Sought here is the strain along [110] under uniaxial stress at which IrO2 (rutile) attains a maximum zone-centre phonon frequency without LO shift of 773 cm⁻¹, within 4 cm⁻¹, as calculated with r2SCAN in the unnamed code. For this search, the permitted settings are -3, -2, -1 and 0 % and no others.

Starting at 0 %, the calculation yields 755 cm⁻¹. A value that is too low, from a first run at an extreme setting, leaves settings on one side only. Next in line was -2 %, which gave 799 cm⁻¹. A straight line through the last two runs reaches the target at about -0.8 %. The nearest available setting is -1 %, which gives 774 cm⁻¹. That is close enough to 773 cm⁻¹, so the search stops after three runs.